At which biaxial strain in the (0001) plane does Mg2ZnO3 (P-3m1) have a birefringence of -0.0030, within 0.0010? Calculations with PBE in Quantum ESPRESSO provide the answer. The geometries entering these calculations come from an earlier relaxation with PBEsol. We cannot choose the setting freely, because runs are possible only at -2.4, -1.6, -0.8 and 0 %.

We start at 0 % and obtain -0.0182.

Since the first run, made at the end of the range, gave a value that was too low, every setting that could raise it lies on the same side. We take -1.6 % next and find -0.0026.

This agrees with the target within the tolerance, which concludes the search.